The aim is to locate the pressure for which the band gap of KLaHfTiO6 (F-43m) comes to 2.909 eV within 0.005 eV, using rSCAN in Quantum ESPRESSO 7.5. The geometries used here come from an earlier relaxation with r2SCAN. Only 0, 2, 4, 6 and 8 GPa are available as settings for the runs.

The first run, at 0 GPa, gives 2.834 eV.

The first run used the setting at the very end of the range, and its result was too low, so the search continued with the settings on the only side left, beginning with 4 GPa. It gave 2.886 eV.

Following a linear estimate based on the last two runs, the target lies near 5.8 GPa. The nearest available choice, 6 GPa, gives 2.911 eV.

This is close enough to the target of 2.909 eV, and the search ends after three runs.